# Finding a target formation energy among crystals that contain lead

Which of 13 crystals that contain lead has a formation energy of -0.46 eV/atom, within 0.10 eV/atom? We calculate the formation energy one candidate at a time with r2SCAN in the unnamed plane-wave code. For each candidate, the table gives the mean nearest-neighbour distance known from earlier calculations.

\begin{tabular}{lr}
\hline
candidate & mean nearest-neighbour distance (Å) \\
\hline
SnPb4TeSe4 (R3m) & 3.083 \\
BaPb5 (P6/mmm) & 3.329 \\
ZrFe2PbO6 (R32) & 2.025 \\
Pb4TeSO10 (Cm) & 1.894 \\
Pb2TeO5 (C2/m) & 2.009 \\
SrPbO3 (I4/mcm) & 2.246 \\
Ti2SnPbO6 (I4mm) & 1.962 \\
ZrAl2PbO6 (R32) & 1.973 \\
Sn3Pb (I-42d) & 3.049 \\
Ba2CaTi4PbO12 (Fmm2) & 2.020 \\
TiPbS3 (cubic perovskite) & 2.577 \\
Pb2SO5 (C2/m) & 1.791 \\
Pb2TeSe (C2/m) & 3.109 \\
\hline
\end{tabular}

To choose candidates, we use a trend from earlier results: among crystals that contain lead, a larger mean nearest-neighbour distance mostly comes with a higher formation energy.

We start with Sn3Pb, which gives 0.12 eV/atom. The value lies above the target, so the next candidate has a smaller mean nearest-neighbour distance: SrPbO3 at 2.246 Å, giving -1.90 eV/atom. Too low, so we turn to a larger mean nearest-neighbour distance and pick TiPbS3 (2.577 Å). The result is -0.96 eV/atom. The search uses three runs in total. Its results and its guiding rule narrow the mean nearest-neighbour distance down to the range between 2.577 Å and 3.049 Å. The list of untried candidates contains nothing in that range, so we end the search with TiPbS3 as the closest case, at -0.96 eV/atom.